The aim is to find the biaxial strain in the (0001) plane at which TaPtSe2S2 (P-3m1) has a strain normal to the plane of 0.93 %, to within 0.10 %. Each trial setting is calculated with PBE+D3(BJ) using VASP. Runs are available at -1, -0.5, +0.5 and +1 % and at no other settings.

A first calculation at +1 % returns -0.96 %. The value obtained so far is too low. Since a crystal that is stretched in a plane usually gets thinner across it, the next run uses -0.5 %, which gives 0.50 %. The linear estimate from the last two runs is about -0.94 %. The nearest setting we can use is -1 %, and it gives 0.99 %. This is within the tolerance, so the search is complete.